In this exercise, the strain along [001] under uniaxial stress is varied until the transverse strain of MgCrO4 (Cmcm) equals -0.34 % within 0.04 %. The values are calculated with PBEsol using VASP 6.6.1. The admissible settings for a run are -2, -1, +1 and +2 %. No other values can be treated.

At +1 %, the initial run gives -0.17 %.

As the value found so far is too high and a crystal that is stretched in one direction usually shrinks across it, the search continues with +2 %. The result at this setting is -0.34 %. The result is within the tolerance, so the target of -0.34 % is met and no further runs are needed.